Picking a crystal from the crystals of space group Amm2 by its net spin moment per atom

I am searching 9 crystals of space group Amm2 for a net spin moment per atom of 0.27 μB, within 0.03 μB, calculating one candidate at a time with r2SCAN in VASP. The structures are not relaxed at this level. I took them from a PBEsol relaxation done beforehand. Here is the density of states near the Fermi level of each candidate, as known from earlier work:

\begin{tabular}{lr}
\hline
candidate & DOS within 0.2 eV of the Fermi level (states/eV per atom) \\
\hline
FeCuBC & 0.4 \\
TiTaAl3Co & 0.5 \\
Mn5FeSn2 & 0.8 \\
NbMoO5 & 0.1 \\
Co3PtSi4 & 0.3 \\
FeNiB2 & 0.3 \\
CoCu & 0.6 \\
CoNiSi & 0.6 \\
Mn3Ni2AgP3 & 0.7 \\
\hline
\end{tabular}

I go by a trend among crystals of space group Amm2: a higher density of states near the Fermi level usually comes with a larger net spin moment per atom.

Starting with Mn3Ni2AgP3, I get a net spin moment per atom of 1.03 μB. Too high. I moved to FeCuBC, whose density of states near the Fermi level is lower (0.4 states/eV per atom), and got 0.49 μB. That is too high, so next is a crystal with a lower density of states near the Fermi level: Co3PtSi4, at 0.3 states/eV per atom. It gives 0.25 μB. Close enough to 0.27 μB. This is the one.